Target: a band gap of 5.342 eV, give or take 0.200 eV. Candidates: 12 crystals of space group Cm. Method: HSE06@PBE in GPAW, one crystal per run. Structure relaxation was done separately, with PBEsol.

Known beforehand, the mean atomic mass of the candidates:

| candidate | mean atomic mass (u) |
|---|---|
| AlGa2As2P | 58 |
| Al3Ga3InN7 | 36 |
| Si5Sn3 | 62 |
| Cs2Ge2Br3Cl3 | 76 |
| SrCaH4C2Cl2O6 | 20 |
| Si9Ge | 33 |
| Zn3Cd3Te5S | 100 |
| MgZn2Be2O5 | 25 |
| Al4SbAsP2 | 46 |
| Ge3Sn2Te4Se | 104 |
| Al3GaS6 | 34 |
| Ge3Sn3Te3Se2S | 96 |

Among crystals of space group Cm, a higher mean atomic mass has mostly gone with a smaller band gap in earlier results, so the search uses that.

MgZn2Be2O5 first. Its band gap is 4.172 eV. Too low, so we go to a lower mean atomic mass: SrCaH4C2Cl2O6 (20 u), which gives 5.270 eV. That fits, so the search stops with this crystal after two runs.